The goal is an elastic constant C11 of 63.60 GPa, within 5.00 GPa, and the candidates are 13 crystals that contain indium. Calculations with WC in SIESTA are done for one candidate at a time.

For each candidate, the mean nearest-neighbour distance has been calculated before. These values are collected in the table below.

| candidate | mean nearest-neighbour distance (Å) |
|---|---|
| In3SbP2 (I-4m2) | 2.62 |
| Al2GaInSe6 (R3) | 2.56 |
| InAgSe2 (R-3m) | 2.81 |
| InAlSb2 (I-42d) | 2.71 |
| InN (zinc blende) | 2.18 |
| AlInAs2 (I-42d) | 2.51 |
| Al2In (CdI2 type) | 2.91 |
| In2BrCl (R-3m) | 3.17 |
| InBi (P4/nmm) | 3.13 |
| ScInCu2O4 (P-3m1) | 1.91 |
| ScInN2 (R-3m) | 2.27 |
| InAu (NiAs type) | 2.83 |
| TiIn (P4/mmm) | 2.97 |

For crystals that contain indium, earlier results indicate that the elastic constant C11 is mostly lower where the mean nearest-neighbour distance is larger. The choice of candidates follows this trend.

1. First, In3SbP2 is calculated, giving 97.98 GPa.
2. The result is above the target. We therefore move to a crystal with a larger mean nearest-neighbour distance, namely InAgSe2 (2.81 Å), which gives 113.36 GPa.
3. Against expectation, InAgSe2 lies further from the target. The mean nearest-neighbour distance alone does not decide the outcome, so the search goes on. Since the value is too high, the next choice is TiIn, with a larger mean nearest-neighbour distance of 2.97 Å. The result is 186.26 GPa.
4. Contrary to the rule of thumb, TiIn moved the result further from the target. This shows that the mean nearest-neighbour distance is not all that matters. We continue. Since the value is too high, the next choice is In2BrCl, with a larger mean nearest-neighbour distance of 3.17 Å. The result is 32.85 GPa.
5. A straight line through the last two results puts the target at a mean nearest-neighbour distance of about 3.13 Å. Of the candidates left, InBi comes nearest, at 3.13 Å, and it gives 61.69 GPa.

This crystal meets the requirement, and the search ends here.